### Finding the biaxial strain in its plane that gives TiTeS (single layer) the mean nearest-neighbour distance we want

Our task is to find the biaxial strain in its plane at which TiTeS (single layer) has a mean nearest-neighbour distance of 2.5562 Å, within 0.0010 Å. We shall do this by running SevenNet-l3i5 calculations in SevenNet. You cannot pick any setting you like, though. A run can be carried out at -2, -1, 0, +1 and +2 % only.

Starting at 0 %, we obtain 2.5487 Å. With the value currently too low, we can use the fact that stretching a crystal usually moves its atoms apart. This points us to +2 %, which gives 2.5639 Å. A straight line through the last two runs reaches the target at about +1.0 %. The nearest setting available is +1 %, which gives 2.5562 Å. That falls within the tolerance, and the search is complete.

Here, in order, is the full list of runs that we have just worked through.

```
strain (%),mean nearest-neighbour distance (Å)
0,2.5487
2,2.5639
1,2.5562
```